For Zn2GeSnO6 (C2/m), the strain along [001] under uniaxial stress is sought that yields a band gap of 2.06 eV, with a tolerance of 0.01 eV. Answers are obtained from r2SCAN calculations carried out with VASP 6.6.1. Calculations could be carried out only at -2, -1, 0, +1 and +2 %.

We begin at -1 %, which gives 2.15 eV.

This value is too high, and since a single run does not indicate the direction of change, a second run is made at 0 %. It gives 2.12 eV.

A linear estimate based on the last two runs places the target near +2.0 %. The closest available setting is +2 %, which yields 2.05 eV.

The result agrees with the target of 2.06 eV within the tolerance, which concludes the search.